Calculations with PBE (VASP 6.6.1) were run on one candidate after the other to find which of 8 films with (110) faces that contain niobium has a work function of 4.52 eV, with a tolerance of 0.05 eV.

Listed below is the mean nearest-neighbour distance for each candidate, as known from earlier calculations.

```
candidate,crystal structure,film,mean nearest-neighbour distance (Å)
TaNb3(110),Fm-3m,4.7 Å,2.7069
NbC(110),zinc blende,6.8 Å,2.0337
NbVC2(110),P4/mmm,6.5 Å,2.0972
HfTaNb2Tc4(110),–,"9 Å, Hf at the surface",2.6831
HfTaNbC3(110),I4mm,4.5 Å,2.1841
TiNbRu2(110),P4/mmm,4.4 Å,2.5699
Nb(110),–,"9 Å, Nb at the surface",2.7704
ZrNbCN(110),P4/mmm,6.9 Å,2.2029
```

In earlier results for films with (110) faces that contain niobium, a larger mean nearest-neighbour distance usually came with a larger work function. Candidates were selected with this in mind.

1. First in line is HfTaNbC3(110), yielding 3.21 eV.
2. Since the value falls short, a candidate with a larger mean nearest-neighbour distance comes next. That is Nb(110) (2.7704 Å), which gives 4.51 eV.

This crystal is therefore the one sought, and the search ends here.